**Selecting from crystals that contain silver by maximum zone-centre phonon frequency without LO shift**

We seek, among 12 crystals that contain silver, one with a maximum zone-centre phonon frequency without LO shift of 155.4 cm⁻¹ (tolerance 20.0 cm⁻¹). Candidates are calculated one by one with MACE-MPA-0 in MACE. For reference, earlier calculations provide the mean nearest-neighbour distance of every candidate:

```json
[
  {"candidate": "Ag4Bi", "structure": "Ccce", "mean nearest-neighbour distance (Å)": 2.8641},
  {"candidate": "TiAlAg", "structure": "P3m1", "mean nearest-neighbour distance (Å)": 2.8342},
  {"candidate": "CoCu2Ag", "structure": "Pmmm", "mean nearest-neighbour distance (Å)": 2.5583},
  {"candidate": "CoAgAu2", "structure": "Pmm2", "mean nearest-neighbour distance (Å)": 2.8155},
  {"candidate": "LiAgBi2O6", "structure": "R32", "mean nearest-neighbour distance (Å)": 2.1081},
  {"candidate": "TaCo2Ag", "structure": "P4/mmm", "mean nearest-neighbour distance (Å)": 2.6253},
  {"candidate": "CoAg2Sn", "structure": "Pmm2", "mean nearest-neighbour distance (Å)": 2.8065},
  {"candidate": "FeAgAs", "structure": "P4/nmm", "mean nearest-neighbour distance (Å)": 2.4517},
  {"candidate": "Ag2GePbSe4", "structure": "Ama2", "mean nearest-neighbour distance (Å)": 2.5471},
  {"candidate": "Cu5AgSn2", "structure": "Pm", "mean nearest-neighbour distance (Å)": 2.6621},
  {"candidate": "TaNbAg2O6", "structure": "R-3", "mean nearest-neighbour distance (Å)": 2.0977},
  {"candidate": "Ni3Ag2Sn2", "structure": "Cm", "mean nearest-neighbour distance (Å)": 2.5548}
]
```

In earlier results for crystals that contain silver, the mean nearest-neighbour distance and maximum zone-centre phonon frequency without LO shift mostly move in opposite directions, a larger mean nearest-neighbour distance going with a lower maximum zone-centre phonon frequency without LO shift. This shapes the choice.

Candidate 1 is Ag2GePbSe4, with a maximum zone-centre phonon frequency without LO shift of 237.3 cm⁻¹. Since the value exceeds the target, we choose a larger mean nearest-neighbour distance: Cu5AgSn2 (2.6621 Å), which gives 182.5 cm⁻¹. The linear estimate for the mean nearest-neighbour distance is about 2.7190 Å. The nearest candidate left is CoAg2Sn (2.8065 Å), giving 175.9 cm⁻¹. The result is too high, so a crystal with a larger mean nearest-neighbour distance comes next: TiAlAg, with a mean nearest-neighbour distance of 2.8342 Å. It gives 255.1 cm⁻¹. Contrary to the rule of thumb, TiAlAg took the result further from the target. The mean nearest-neighbour distance alone does not decide the matter, and we go on. Since the value exceeds the target, we choose a larger mean nearest-neighbour distance: Ag4Bi (2.8641 Å), which gives 151.1 cm⁻¹. This crystal therefore meets the requirement, which ends the search.